At what thickness of a film with (001) faces is the work function of Mg (fcc) equal to 3.62 eV, within 0.01 eV? PBE calculations in VASP 6.6.1 give the answer. Calculations can be done at 6.8, 11.3, 15.8 and 20.3 Å and at no other setting.

The first run, at 6.8 Å, gives 3.38 eV.

Starting at the extreme setting left a value that is too low. Every remaining setting lies on one side. The next run uses 11.3 Å and gives 3.50 eV.

The direction holds, so the next run continues to 15.8 Å. It gives 3.62 eV.

Close enough to the target. Search finished after three runs.